Using PBE+U in VASP 6.6.1, I calculate the volume per atom of 12 crystals of space group P6_3/mmc one at a time until one gives 14.4 Å³ within 0.3 Å³.

Below, the candidates are listed with their known mean atomic mass.

| candidate | mean atomic mass (u) |
|---|---|
| Ba3CrRu2O9 | 54 |
| GdMg2Ag9 | 98 |
| Ba3MnRe2O9 | 66 |
| EuNiPt2Ge2 | 124 |
| EuRh2Si | 96 |
| InFeHg4O7 | 83 |
| GdAl3B3 | 39 |
| Rb3Co2F9 | 39 |
| Cs3V2F9 | 48 |
| Gd3Ir6Si2Ge | 146 |
| K3FeCo2F9 | 31 |
| Mg4InFeO7 | 29 |

For crystals of space group P6_3/mmc, a higher mean atomic mass has mostly gone with a larger volume per atom in earlier results, and this guided my choice.

Starting with Ba3CrRu2O9, I obtain a volume per atom of 13.5 Å³. Too low, so next comes Ba3MnRe2O9 with a higher mean atomic mass of 66 u, giving 14.3 Å³. This is the crystal I was looking for.